Which of 9 crystals of space group P4mm has a formation energy of -0.569 eV/atom within 0.100 eV/atom? To answer this, candidates were calculated one after another using PBEsol as implemented in CP2K 2026.2.

The mean atomic mass of each candidate is already known and is listed below.

| candidate | mean atomic mass (u) |
|---|---|
| Cu8Sb3As | 79.0 |
| BaTiAg2Sb4 | 111.0 |
| Sr2TiPbO6 | 52.6 |
| Ag8Sb3As | 108.6 |
| Ba2VBiN4 | 73.8 |
| PbZrO3 | 69.3 |
| Au8Sb3As | 168.0 |
| CoPdPtSi3 | 74.1 |
| TiNbPb2O6 | 65.1 |

Previous results for crystals of space group P4mm show a general tendency for the formation energy to be higher when the mean atomic mass is higher, and candidates were chosen with this in mind. The calculation for CoPdPtSi3, the first candidate, gives -0.313 eV/atom. The value lies above the target. The next candidate, TiNbPb2O6, has a lower mean atomic mass of 65.1 u and yields -2.242 eV/atom. From the last two results, a linear estimate gives a mean atomic mass of approximately 72.9 u. Among the candidates not yet calculated, Ba2VBiN4 (73.8 u) is nearest, and its value is -0.501 eV/atom. This crystal is therefore the one sought, and the search ends here.